The aim was to find, among 12 crystals of space group R3m that contain arsenic, a crystal whose elastic constant C13 is 18 GPa to within 1 GPa. Each candidate was calculated separately using PET-OMat-S in UPET.

The table below gives the mean nearest-neighbour distance of the candidates, taken from earlier calculations.

```
candidate       mean nearest-neighbour distance (Å)
Al3Ga2Sb2As3                                  2.538
TiNbAsC                                       2.315
AlIn6As2P5                                    2.561
Al3Ga2AsP4                                    2.391
In5Sb3As2                                     2.766
Al5As4P                                       2.450
Al4CdAs4Te                                    2.524
GaIn4As3N2                                    2.386
MgPtAs2                                       2.455
Al2Ga3As2P3                                   2.406
B4SbAsP2                                      2.017
Ga4In4Bi3SbAs4                                2.605
```

The choice of the next candidate is guided by earlier results for crystals of space group R3m that contain arsenic, in which a larger mean nearest-neighbour distance mostly coincided with a lower elastic constant C13. For the first candidate, TiNbAsC, the elastic constant C13 comes out as 141 GPa. The value is too high. Moving to a larger mean nearest-neighbour distance, the next candidate was Ga4In4Bi3SbAs4, with 2.605 Å, and it gave 18 GPa. This crystal is therefore the one that was sought.